The question was which of 10 films with (111) faces has a surface energy of 0.39 J/m², within 0.04 J/m². We calculated the surface energy for one candidate at a time with SevenNet-0 in SevenNet 0.13.0.

Earlier calculations had given the mean nearest-neighbour distance for every candidate, as shown in the following table.

| candidate | crystal structure | film | mean nearest-neighbour distance (Å) |
|---|---|---|---|
| SrBi3(111) | Cu3Au type | 5.8 Å | 3.3794 |
| NiMo3(111) | Cu3Au type | 6.6 Å | 2.6449 |
| NiSi2(111) | fluorite | 6.2 Å | 2.3284 |
| CoCu3(111) | Cu3Au type | 6.1 Å | 2.5355 |
| LaPd3(111) | Cu3Au type | 4.8 Å | 2.9038 |
| CeB6(111) | Pm-3m | 9.5 Å | 1.7867 |
| FePd3(111) | Cu3Au type | 6.6 Å | 2.6654 |
| Ge(111) | Pm-3m | 4.6 Å | 2.5718 |
| MgCd3(111) | Cu3Au type | 5.1 Å | 3.1287 |
| Cu3Au(111) | Cu3Au type | 4.3 Å | 2.5853 |

Earlier results had shown that, for films with (111) faces, the mean nearest-neighbour distance and surface energy mostly move in opposite directions, a larger mean nearest-neighbour distance going with a lower surface energy. This informed the choice.

For SrBi3(111), the first candidate, the result was 0.23 J/m². The value was below the target. We moved to a smaller mean nearest-neighbour distance and took MgCd3(111) (3.1287 Å), which gave 0.41 J/m². This was the crystal we were looking for, so the search ended after two runs.